## Targeting a given effective hole mass within crystals that contain barium

The candidates are 12 crystals that contain barium, and the target is an effective hole mass of 0.980 mₑ, within 0.030 mₑ. Calculations with LDA in VASP treat them one at a time. The calculations rest on structures relaxed earlier with PBEsol. Earlier calculations provide the minimum direct gap of all candidates, as summarized below.

| candidate | structure | minimum direct gap (eV) |
|---|---|---|
| Ba2Hf7S16 | R-3 | 1.70 |
| BaSrZrTiO6 | Pmmm | 2.33 |
| Ba3In2O5F2 | I4/mmm | 2.65 |
| Ba2Hf7Se16 | R-3 | 1.29 |
| BaCl2 | P-62m | 4.25 |
| Ba3Sc2O5F2 | I4/mmm | 4.08 |
| BaZr2PbO6 | Amm2 | 3.70 |
| Ba3Y2O6 | I4/mmm | 2.53 |
| Ba3Y2O5F2 | I4/mmm | 3.55 |
| Ba3In2O6 | I4/mmm | 1.42 |
| BaLaBiI8 | C2 | 1.22 |
| BaZrAl2O6 | R32 | 3.09 |

Within crystals that contain barium, those with a larger minimum direct gap have mostly shown a larger effective hole mass in earlier results, and the selection follows this rule.

First, BaCl2 is calculated, giving an effective hole mass of 1.073 mₑ. A value that is too high calls for a smaller minimum direct gap, so Ba3Sc2O5F2, whose minimum direct gap is 4.08 eV, is calculated next, giving 1.880 mₑ. With Ba3Sc2O5F2, the result moved the wrong way, a sign that the minimum direct gap does not determine everything. The search proceeds nonetheless. The next candidate, BaLaBiI8, has a smaller minimum direct gap of 1.22 eV, chosen because the last result was too high. Its result is 0.806 mₑ. From a linear estimate, the target should correspond to a minimum direct gap of about 1.68 eV. Next is Ba2Hf7S16, whose minimum direct gap of 1.70 eV is nearest to that, giving 1.183 mₑ. Following a straight line through the two latest results, the target lies at a minimum direct gap near 1.44 eV, so Ba3In2O6 (1.42 eV), the nearest remaining candidate, is tried and gives 0.989 mₑ. The search therefore ends here, with this crystal as the one sought.